**Which shear strain between [110] and [001] gives ZnTe (zinc blende) the minimum direct gap we want?**

Using G0W0@PBEsol in VASP, I look for the shear strain between [110] and [001] at which the minimum direct gap of ZnTe (zinc blende) equals 2.14 eV, within 0.01 eV. For the structures themselves I relied on a prior relaxation with r2SCAN. I can only run the calculations at 0, +1.5, +3 and +4.5 %, so the answer must be picked from these settings.

I begin with +3 %, which yields 2.03 eV.
This is too low, and one run does not tell me which way to go. So I make a second run at 0 %, which gives 2.14 eV.
The result lies within the tolerance, so I am done after two runs.